Sought: which of 9 magnesium vacancies has a defect formation energy of 8.20 eV, within 0.20 eV. The defect formation energy is calculated with SevenNet-l3i5+D3(BJ) in SevenNet, one candidate at a time. Known outward shift of the neighbours of the candidates, from previous calculations:

| candidate | crystal structure | defect | mean outward shift of neighbours (Å) |
|---|---|---|---|
| Mg3ZnO4 | Pm-3m | Mg vacancy, cell of 31 atoms | 0.1 |
| MgZnTe2 | Pmn2_1 | Mg vacancy, cell of 31 atoms | −0.3 |
| Mg4Ta2Se9 | P-3c1 | Mg vacancy (site 1 of 2), cell of 29 atoms | −0.1 |
| MgZnO2 | Cmmm | Mg vacancy, cell of 31 atoms | 0.3 |
| MgZn2O3 | P3m1 | Mg vacancy (site 1 of 2), cell of 35 atoms | 0.2 |
| MgCdS2 | P3m1 | Mg vacancy, cell of 35 atoms | −0.1 |
| Mg3Zn4SeS6 | Cm | Mg vacancy (site 1 of 3), cell of 27 atoms | −0.2 |
| MgGaInO4 | R3m | Mg vacancy, cell of 27 atoms | 0.1 |
| MgSn2O3 | P2_1/m | Mg vacancy, cell of 23 atoms | 0.2 |

Earlier results for magnesium vacancies show that those with a larger outward shift of the neighbours mostly have a higher defect formation energy. This was used to guide the choice.

1. The search starts with the Mg vacancy in MgSn2O3, for which a defect formation energy of 3.51 eV is obtained.
2. To bring the result up, the Mg vacancy in MgZnO2 is calculated next, with a larger outward shift of the neighbours of 0.3 Å. It gives 8.24 eV.

With this, a crystal matching the target of 8.20 eV is identified. The search ends here.